Finding the biaxial strain in the (0001) plane that gives Li2TaNbO6 (R3) the wanted mean nearest-neighbour distance

We look for the biaxial strain in the (0001) plane that gives Li2TaNbO6 (R3) a mean nearest-neighbour distance of 1.9426 Å, within 0.0010 Å, using PBE calculations in VASP. The settings that can be run are 0, +0.75, +1.5 and +2.25 %, and nothing in between.

The search begins at +2.25 %, which gives 1.9602 Å.

So far the result is too high, and it is known that stretching a crystal usually moves its atoms apart. The search therefore continues with +1.5 % and obtains 1.9532 Å.

Right direction, but not far enough yet. A run at +0.75 % gives 1.9466 Å.

A straight line through the last two runs reaches the target at about +0.30 %. The nearest available setting is 0 %, which gives 1.9402 Å.

Between the neighbouring settings 0 % and +0.75 %, the results bracket 1.9426 Å, yet both miss the tolerance. Of the two, 0 % comes closest with 1.9402 Å. Interpolating linearly, the target would be reached near +0.28 %.